At which biaxial strain in the (001) plane does the volume per atom of NbC (rock salt) reach 11.59 Å³, within 0.02 Å³? Calculations with optB88-vdW in CP2K answer this. Only the settings 0, +0.8, +1.6 and +2.4 % are available for a run, and the search stays within them.

The search begins at 0 %, which gives 11.44 Å³. So far the value is too low. We know that stretching a crystal usually gives it more volume. This points to +1.6 % as the next setting, and it yields 11.75 Å³. A linear estimate from the last two runs puts the target near +0.77 %. We run the nearest available setting, +0.8 %, and obtain 11.59 Å³. This lies within the tolerance, so the search stops after three runs.